Using rigid-ion Morse in LAMMPS, we look for the thickness of a film with (100) faces at which the mean nearest-neighbour distance of GeO2 (rutile) comes to 1.799 Å, with a tolerance of 0.002 Å. For this question, the available settings are 6.6, 8.9, 11.1 and 13.3 Å, and we cannot compute any values in between.

The search starts at 8.9 Å, where the result is 1.818 Å.

We are above the target but cannot yet tell which way to go, so we run at 13.3 Å as well. This gives 1.844 Å.

We reverse the direction and run at 6.6 Å, on the other side, which gives 1.799 Å.

This meets the target of 1.799 Å within the tolerance, and the search finishes after three runs.